Screening single layers for minimum direct gap

This section identifies which of 14 single layers has a minimum direct gap of 1.501 eV, within 0.080 eV. The minimum direct gap is calculated for one candidate at a time with r2SCAN+SOC in the unnamed plane-wave code. Values of mean nearest-neighbour distance for the candidates, obtained in earlier calculations, are collected in the table below.

| candidate | mean nearest-neighbour distance (Å) |
|---|---|
| Sn2AsPCl2 | 2.405 |
| WS2 | 2.409 |
| GaInTe2 | 2.693 |
| Cu2SO4 | 1.586 |
| CrMoO6 | 1.690 |
| ZrHfSnSe6 | 2.690 |
| HfSeS | 2.607 |
| HfSe2 | 2.694 |
| GeF4 | 1.768 |
| WMoSe4 | 2.530 |
| PtS2 | 2.390 |
| TiS2 | 2.424 |
| ZrPtSnSe6 | 2.574 |
| Sn2BiPCl2 | 2.452 |

Earlier calculations on single layers indicate that mean nearest-neighbour distance and minimum direct gap mostly move in opposite directions: a larger mean nearest-neighbour distance usually accompanies a smaller minimum direct gap. The candidates are chosen accordingly. The search begins with CrMoO6, whose minimum direct gap comes out as 1.817 eV. The value lies above the target. The search therefore moves to GeF4, with a larger mean nearest-neighbour distance of 1.768 Å, and obtains 5.996 eV. The result for GeF4 moved away from the target, contrary to the rule of thumb, so the mean nearest-neighbour distance does not determine the outcome alone. The search continues. As the result exceeds the target, the next candidate has a larger mean nearest-neighbour distance. This is HfSe2, at 2.694 Å, which gives 1.464 eV. The result matches the target of 1.501 eV within the tolerance, so this is the crystal that was looked for.